The task is to find, among 14 crystals of space group I-42m, a crystal whose formation energy is −0.47 eV/atom, within 0.10 eV/atom. Each candidate is calculated in turn with r2SCAN as implemented in VASP.

Earlier calculations provide the volume per atom for every candidate. These values are collected below.

| candidate | volume per atom (Å³) |
|---|---|
| Cu2AgPSe4 | 21.74 |
| KNb2BiO6 | 12.96 |
| TaCu3Se4 | 21.81 |
| SrZr2PbO6 | 14.06 |
| SrTi2PbO6 | 12.05 |
| BaZr2PbO6 | 14.51 |
| Au3AsSe4 | 25.56 |
| Be3CoO4 | 7.97 |
| Al4AsP3 | 21.05 |
| ScTi2AgO6 | 10.82 |
| Hf2TiSnO8 | 10.84 |
| CaZr2PbO6 | 13.65 |
| MgZn3O4 | 11.84 |
| Hf2TiNbO8 | 10.66 |

Earlier results for crystals of space group I-42m show a tendency for the formation energy to be higher when the volume per atom is larger. This is used to guide the selection. The search begins with SrTi2PbO6. Its formation energy is −3.03 eV/atom. Since the result is too low, the next candidate should have a larger volume per atom. We choose TaCu3Se4, with 21.81 Å³, and obtain −0.45 eV/atom. This value agrees with the target of −0.47 eV/atom within the tolerance, so this crystal is the one looked for.